# Which of the crystals of four elements has the effective hole mass we want

I looked for a crystal with an effective hole mass of 0.7 mₑ, within 0.1 mₑ, among 9 crystals of four elements, working through them one at a time with LDA in CP2K. The crystal structures themselves had been relaxed beforehand with PBEsol.

The table below lists the minimum direct gap of each candidate, taken from earlier calculations.

| candidate | structure | minimum direct gap (eV) |
|---|---|---|
| AlGaIn3N5 | Cm | 0.762 |
| KYTi2O6 | Amm2 | 2.669 |
| Sc3Al2InN6 | C2/m | 0.717 |
| Al2Ga2SiO8 | C2/m | 3.285 |
| Y2GaInO6 | P-6m2 | 2.591 |
| MgCdSn2O6 | R3 | 1.671 |
| Al2GaInN4 | P-42m | 1.978 |
| Al4In3As4P3 | R3m | 0.735 |
| Y3Al2InN6 | Cm | 1.409 |

In earlier results for crystals of four elements, the ones with a larger minimum direct gap mostly have a larger effective hole mass too, so I picked candidates with that in mind.

The first candidate was MgCdSn2O6, with an effective hole mass of 2.1 mₑ. That is too high, so next I took a crystal with a smaller minimum direct gap: Sc3Al2InN6, whose minimum direct gap is 0.717 eV. It gave 0.3 mₑ. A linear estimate from the last two results gives a minimum direct gap of roughly 0.929 eV, so I took AlGaIn3N5, the nearest of those left at 0.762 eV, and got 0.7 mₑ. That matches 0.7 mₑ, so this crystal is the one the search was after.